# Screening of point defects in crystals that contain lead for defect formation energy

Which of 15 point defects in crystals that contain lead has a defect formation energy of 4.7 eV, within 0.3 eV? The defect formation energy is calculated for one candidate at a time with PBEsol in the unnamed code. Earlier calculations provide the outward shift of the neighbours for every candidate, as shown below.

| candidate | crystal structure | defect | mean outward shift of neighbours (Å) |
|---|---|---|---|
| PbO2 | Pbcn | Pb vacancy, cell of 23 atoms | 0.1 |
| Sn4Pb2Se3S3 | Pm | Sn-on-Pb antisite (next to 4 S and 2 Se), cell of 24 atoms | −0.1 |
| LaPb3 | P4/mmm | La vacancy, +1% biaxial strain in the (001) plane, cell of 31 atoms | −0.1 |
| PbSb2S3O3 | Cm | Pb-on-Sb antisite, cell of 27 atoms | 0.2 |
| ZrHf2MoPb2 | Immm | Pb-on-Hf antisite, cell of 36 atoms | 0.1 |
| ZrTiPb2O6 | Pmm2 | O vacancy (next to 2 Zr), cell of 29 atoms | 0.0 |
| VPbO3 | P4mm | O vacancy (1-fold site), cell of 29 atoms | 0.3 |
| Ba2ScPbO6 | Fm-3m | Sc-on-Ba antisite, cell of 30 atoms | −0.1 |
| CaRuPb2O6 | R-3 | Ca-on-Pb antisite, cell of 30 atoms | 0.0 |
| PbClF | Pmmn | Cl vacancy, −2% biaxial strain in the (100) plane, cell of 23 atoms | 0.0 |
| Sn3PbTe4 | Cmmm | Te-on-Sn antisite (site 1 of 2), cell of 32 atoms | 0.0 |
| PbTiO3 | P4mm | O vacancy (next to 2 Ti), +2% biaxial strain in the (001) plane, cell of 39 atoms | 0.2 |
| Ca3La3Pb2 | R-3m | La vacancy, cell of 31 atoms | −0.1 |
| ScNbPb2O6 | Amm2 | Pb vacancy, cell of 29 atoms | 0.2 |
| Pb4Se3S | Pmmm | S vacancy, cell of 31 atoms | 0.0 |

In earlier results for point defects in crystals that contain lead, those with a larger outward shift of the neighbours mostly showed a higher defect formation energy. Candidates are chosen with this in mind.

1. The Pb vacancy in ScNbPb2O6 is taken first and gives 4.1 eV.
2. Since the value is too low, the O vacancy in VPbO3 follows, with its larger outward shift of the neighbours of 0.3 Å. The result is 4.5 eV.

It is thus the crystal sought, found after two runs.